A target mean nearest-neighbour distance among crystals of space group P6_3mc

Using VASP and LDA, the mean nearest-neighbour distance of 17 crystals of space group P6_3mc is calculated one candidate at a time until a value of 2.95 Å within 0.03 Å is found.

The mean atomic mass is already known for each candidate and is listed below.

```
candidate  mean atomic mass (u)
SiC                          20
K2SeO                        43
MoSiC2                       37
CdI2                        122
GeC                          42
SiGe                         50
SnC                          65
TiGeC2                       36
MoSeS                        69
ReSeS                        99
Ge3Sn                        84
NaMgP                        26
WC                           98
MoTeSe                      101
ZrTiC2                       41
Al2GaN3                      28
WTeS                        114
```

Earlier results for crystals of space group P6_3mc show that those with a higher mean atomic mass mostly have a larger mean nearest-neighbour distance. For crystals of space group P6_3mc, this is used to guide the choice.

The mean nearest-neighbour distance of WC, taken first, comes out as 2.05 Å. As the last value lies below the target, CdI2, with a higher mean atomic mass of 122 u, follows. It yields 2.95 Å. The crystal sought is thereby found, and no further candidates are examined.